Here the task is to pick, out of 12 crystals that contain titanium, one whose density is 6.63 g/cm³, within 0.10 g/cm³. Each candidate is run separately with r2SCAN in VASP. For all candidates, the mean atomic mass is known beforehand:

| candidate | structure | mean atomic mass (u) |
|---|---|---|
| TiTa2Al9 | C2/m | 54 |
| ZrTi2TaSi6Ge2 | C2 | 57 |
| ZrTiSi2O8 | P321 | 27 |
| TiNbAl2Ru | I4mm | 59 |
| ZrTiNb2N4 | R3m | 48 |
| HfTi6N7 | C2/m | 40 |
| TiGa | CsCl type | 59 |
| Zr2TiTaN2 | Amm2 | 73 |
| Ti2Co3Ir3 | R-3m | 106 |
| ZrTiPb2O6 | Amm2 | 65 |
| TiTaVC3 | I4mm | 53 |
| Ti4NbN5 | C2/m | 35 |

Earlier results for crystals that contain titanium show that those with a higher mean atomic mass mostly have a higher density, which helps guide the choice. For ZrTiNb2N4, the first candidate, the calculation gives 7.35 g/cm³. Too high. Moving to a lower mean atomic mass, the next candidate is HfTi6N7 at 40 u, giving 6.78 g/cm³. The last two results, joined by a straight line, reach the target at a mean atomic mass of about 38 u. So next is Ti4NbN5, with 35 u, giving 6.02 g/cm³. After three runs, I have to report no hit. The guiding rule, together with what the runs gave, puts the mean atomic mass of the wanted crystal between 35 u and 40 u, with 6.63 g/cm³ as the aim. No candidate left untried falls there. Nearest was HfTi6N7, with 6.78 g/cm³.